Calculations with PBEsol, carried out in Quantum ESPRESSO, were used to determine the biaxial strain in the (001) plane at which the elastic constant C11 of YGaN2 (P-4m2) equals 255.7 GPa within 1.0 GPa. Calculations are available only at the following settings: -3, -2, -1 and 0 %.

A first calculation at 0 % gives 226.4 GPa. A value that is too low at the outermost setting leaves only one direction open. This was the outcome of the first run, and the search continued with -2 %, which gave 245.6 GPa.

A straight line through the last two runs reaches the target at about -3.1 %. The nearest available setting is -3 %, which gives 255.9 GPa. With this result the target of 255.7 GPa is met within the tolerance, and the search ends.